The question addressed here is at which biaxial strain in the (0001) plane the volume per atom of ZnSiN2 (P3m1) reaches 11.248 Å³, within 0.020 Å³. It is answered by MACE-MPA-0 calculations in MACE. The available runs are restricted to 0, +0.75, +1.5 and +2.25 %, and no intermediate settings can be computed.

The search begins at 0 %, where the value is 10.858 Å³. The current value is too low. It is known that stretching a crystal usually gives it more volume. The search therefore moves to +1.5 %, which yields 11.123 Å³. A straight line through the last two runs reaches the target at about +2.21 %. The nearest available setting, +2.25 %, gives 11.256 Å³. The target, 11.248 Å³, is thus reached within the tolerance after three runs.